It is to be determined at which thickness of a film with (111) faces a band gap of 6.59 eV ± 0.01 eV is obtained for SrF2 (fluorite). PW91 calculations are run in SIESTA for this. Runs may be carried out at 6.6, 10, 13.3 and 16.6 Å, and at no other settings.

The search is started at 10 Å, where 6.63 eV results. This is too high, and with one run it is not yet known which way to go. A second run is made at 16.6 Å, giving 6.59 eV. Since the tolerance is satisfied, the search stops at this point, after two runs.